Task: among 10 crystals of space group R3, find one with a band gap of 2.069 eV ± 0.200 eV. Each candidate is calculated separately with r2SCAN in VASP.

For every candidate, the formation energy is already available from previous calculations and is listed below.

| candidate | formation energy (eV/atom) |
|---|---|
| SnBiPS6 | -0.1902 |
| Fe3TeO6 | -1.3284 |
| Co3NiSi4 | -0.4866 |
| LuAlGa2S6 | -1.1581 |
| Ge5Sn3 | 0.2064 |
| ScAlGa2O6 | -2.8218 |
| La2LuAlO6 | -3.5380 |
| Mg2TiSiO6 | -3.1201 |
| Ni4Sb3S5 | -0.3193 |
| VIn3O6 | -2.0251 |

Among crystals of space group R3, a higher formation energy has mostly gone with a smaller band gap in earlier results, and the search uses this. We start with Fe3TeO6 and obtain 0.000 eV. Below the target. Next is ScAlGa2O6, whose formation energy is lower at -2.8218 eV/atom, with a result of 4.438 eV. The linear estimate is a formation energy of about -2.0246 eV/atom. Of the remaining candidates, VIn3O6 comes closest with -2.0251 eV/atom, and it gives 0.174 eV. The search stops here. To reach the target of 2.069 eV, the crystal should have a formation energy between -2.8218 eV/atom and -2.0251 eV/atom. No untried candidate lies in this window. The nearest value came from VIn3O6: 0.174 eV.